The goal is a change in volume per atom of 3.87 %, within 0.20 %, among 12 mercury-doped crystals. The candidates are calculated one by one with r2SCAN in VASP 6.6.1.

Earlier calculations already give the distance to the site's neighbours of each candidate, as listed in the table below.

```
candidate     crystal structure                      defect  mean distance to neighbours (Å)
LuAl3O6                      R3  Hg-doped, cell of 40 atoms                             2.31
LaIn5Rh                  P4/mmm  Hg-doped, cell of 28 atoms                             3.32
Al2In3Sb3As2                R3m  Hg-doped, cell of 30 atoms                             2.77
Al2InN3                    P3m1  Hg-doped, cell of 48 atoms                             2.22
Sc3AlN4                    R-3m  Hg-doped, cell of 32 atoms                             2.31
GaSb                zinc blende  Hg-doped, cell of 32 atoms                             2.75
Al6InSb7                    R3m  Hg-doped, cell of 56 atoms                             2.77
Ga2Au              antifluorite  Hg-doped, cell of 24 atoms                             2.78
InAg6Sn                  P4/mmm  Hg-doped, cell of 32 atoms                             2.98
NaIO2F2                    Cmcm  Hg-doped, cell of 24 atoms                             2.57
Li2WSnO6                     R3  Hg-doped, cell of 40 atoms                             2.19
BAs                 zinc blende  Hg-doped, cell of 32 atoms                             2.43
```

For mercury-doped crystals, earlier results suggest that the distance to the site's neighbours and the change in volume per atom mostly move in opposite directions, so those with a larger distance to the site's neighbours tend to have a smaller change in volume per atom. This guides the choice.

For Hg-doped LuAl3O6, the first candidate, the calculation yields 0.54 %.

Below target. The next choice is Hg-doped Li2WSnO6, with a smaller distance to the site's neighbours of 2.19 Å. Its result is 3.86 %.

This crystal meets the tolerance, and the search closes after two runs.